**Effect of biaxial strain in the (010) plane on the mean nearest-neighbour distance of Co2MoB4 (Immm)**

Target: a mean nearest-neighbour distance of 1.9697 Å for Co2MoB4 (Immm), within 0.0050 Å. Setting varied: biaxial strain in the (010) plane. Method: PET-MAD-S 1.6 in UPET 0.3.1. Values are available at -3, -1.5, 0, +1.5 and +3 %. Other settings have no entries.

First run: at 0 %, 1.9228 Å. So far the result is too low. We know that stretching a crystal usually moves its atoms apart. This points to +1.5 %, which gives 1.9486 Å.

A straight line through the last two runs reaches the target at about +2.7 %. The nearest available setting is +3 %. It gives 1.9681 Å. This matches the target of 1.9697 Å within the tolerance. The search stops after three runs.